Identifying a crystal with a specified work function among films that contain silver

We looked for a work function of 4.93 eV, within 0.03 eV, among 15 films that contain silver. One candidate at a time was calculated with PBE in Quantum ESPRESSO 7.5. Previous calculations give the mean nearest-neighbour distance of all candidates. They are summarised in the table that follows.

```
candidate       crystal structure                     film  mean nearest-neighbour distance (Å)
Ag3Pd(100)                   Pnnm                    5.0 Å                                2.815
CrAgS2(11-20)                 R3m                    3.5 Å                                2.325
LiGaAgPTe(110)                  –  10 Å, Ag at the surface                                2.556
Ag3Sn(100)                   Pmmn                    9.8 Å                                2.969
AgW4(010)                    Fmmm                    6.7 Å                                2.694
In4NiAg(100)                 I422                    6.8 Å                                2.665
Al3CuAg(11-20)               P3m1                    6.4 Å                                2.561
MnGaNiAg(110)                P4mm                    4.0 Å                                2.530
Ag2Au(0001)             CdI2 type                   21.7 Å                                2.920
AgW2(010)                    Fmmm                    4.4 Å                                2.598
In2AgSn(110)               P4/mmm                    7.0 Å                                3.070
LiNi2AgP2(100)                  –   8 Å, Ag at the surface                                2.313
LiAg2(0001)                 P-3m1                   13.7 Å                                2.751
AgPb(110)                       –  13 Å, Ag at the surface                                3.104
Al2NiCuAg(001)                  –   9 Å, Ni at the surface                                2.422
```

Earlier results for films that contain silver show that those with a larger mean nearest-neighbour distance mostly have a smaller work function. This trend guides the choice of candidates. LiAg2(0001) was calculated first and gave a work function of 3.99 eV. To raise the result, the next candidate needed a smaller mean nearest-neighbour distance. LiNi2AgP2(100), with 2.313 Å, gave 4.93 eV. It is therefore the crystal that was looked for. The search required two runs.